Search over share of Zr replaced by Nb for a chosen lattice parameter c of ZrB2 (P6/mmm)

For ZrB2 (P6/mmm) I look for the share of Zr replaced by Nb that brings the lattice parameter c to 3.51 Å, give or take 0.01 Å, using PBEsol in VASP 6.6.1. My calculations are restricted to 0, 33.3, 66.7 and 100 %, so the answer has to come from those runs.

The first setting I try is 66.7 %. Result: 3.36 Å.
This falls short of the target. I do not yet know the direction, so the second run is at 0 %. Result: 3.51 Å.
That is inside the tolerance, and I need no further runs.